## Finding the strain along [0001] under uniaxial stress that gives AlIn2N3 (P-3m1) the wanted volume per atom

The question here is at which strain along [0001] under uniaxial stress the volume per atom of AlIn2N3 (P-3m1) reaches 11.20 Å³, within 0.02 Å³. We answer it with PET-MAD-S 1.6 calculations in UPET. Runs can only be done at the following settings: -2.4, -1.2, 0, +1.2 and +2.4 %.

We start at 0 % and get 11.12 Å³. So far the result is too low. The physics helps here: stretching a crystal usually gives it more volume. Following that, we go to +1.2 %, which gives 11.21 Å³. That lands within the tolerance, so we are done after two runs. For reference, interpolation between the runs gives about +1.07 % for exactly 11.20 Å³.